Searching among crystals that contain tin for a crystal with a prescribed Debye temperature

Which of 9 crystals that contain tin has a Debye temperature of 262 K, to within 10 K? To answer this, the Debye temperature is calculated candidate by candidate with PET-OMAD-S, using UPET. The starting point is the mean nearest-neighbour distance of the candidates, taken from earlier calculations and given in the following table.

\begin{tabular}{lrr}
\hline
candidate & structure & mean nearest-neighbour distance (Å) \\
\hline
ZrHf3Ni4Sn4 & P-43m & 2.617 \\
SnPbTe2 & P4/mmm & 3.185 \\
Si4Ge2SnC3 & Cm & 2.012 \\
MgAuSn & half-Heusler & 2.776 \\
SiSn & Pmma & 2.507 \\
Li4AlAgSn2 & C2/m & 2.754 \\
GeSnSe4 & I-4 & 2.404 \\
Si2GeSnO8 & Cmmm & 1.824 \\
Cd2SnPb2S5 & R3m & 2.809 \\
\hline
\end{tabular}

Since earlier results for crystals that contain tin show a lower Debye temperature mostly accompanying a larger mean nearest-neighbour distance, this relation serves as a guide in the search.

1. The search starts with Li4AlAgSn2, whose Debye temperature is calculated to be 248 K.
2. Because the last result is too low, we move to SiSn, whose mean nearest-neighbour distance of 2.507 Å is smaller. The calculation yields 261 K.

This lies within the tolerance around the target of 262 K, so this crystal is the one sought, found after two runs.